# Searching crystals of two elements for a wanted transverse speed of sound

We search 9 crystals of two elements for a transverse speed of sound of 1.68 km/s, within 0.10 km/s, using rVV10 calculations in VASP 6.6.1, one candidate after another. The table below lists the mean nearest-neighbour distance of every candidate, taken from earlier calculations.

```
candidate,mean nearest-neighbour distance (Å)
GeSe (rock salt),2.8720
La3In (Cu3Au type),3.6163
TiC (rock salt),2.1793
ZrC (rock salt),2.3708
LaN (rock salt),2.6712
ZrTe2 (Pa-3),2.9646
PdTe2 (Pa-3),2.8056
SnO2 (I4_1/amd),2.0920
TaC (rock salt),2.2557
```

In earlier results for crystals of two elements, crystals with a larger mean nearest-neighbour distance mostly show a lower transverse speed of sound. That is the rule used here to select candidates.

1. First, ZrC is calculated, giving 4.95 km/s.
2. With the value above the target, La3In is chosen for its larger mean nearest-neighbour distance of 3.6163 Å. It yields 1.67 km/s.

Here the search ends, since this is the crystal we wanted.